Matching a wanted Debye temperature within crystals of space group Fm-3m

Among 11 crystals of space group Fm-3m, we are looking for a Debye temperature of 160.31 K, within 20.00 K, calculating one candidate after another with r2SCAN in the unnamed code.

The table below collects the volume per atom of each candidate, taken from earlier calculations.

| candidate | volume per atom (Å³) |
|---|---|
| Ba2TaAlO6 | 12.67 |
| K2SeBr6 | 32.17 |
| Sr2HfGeO6 | 12.32 |
| Cs2SeBr6 | 35.79 |
| Ba2AlRuO6 | 12.31 |
| Sr2FeBiO6 | 13.33 |
| KLaTi2O6 | 11.88 |
| LiRePb2O6 | 12.42 |
| Ni7Cu | 10.61 |
| Ca6SiSnN2 | 22.61 |
| Ba2GaOsO6 | 12.81 |

Earlier results for crystals of space group Fm-3m show that those with a larger volume per atom mostly have a lower Debye temperature. We use this to guide the choice.

The search opens with Ba2TaAlO6. Its Debye temperature is 527.68 K.

Too high. Going to a larger volume per atom, we tried K2SeBr6 (32.17 Å³) and got 151.99 K.

This crystal meets the target of 160.31 K, which completes the search.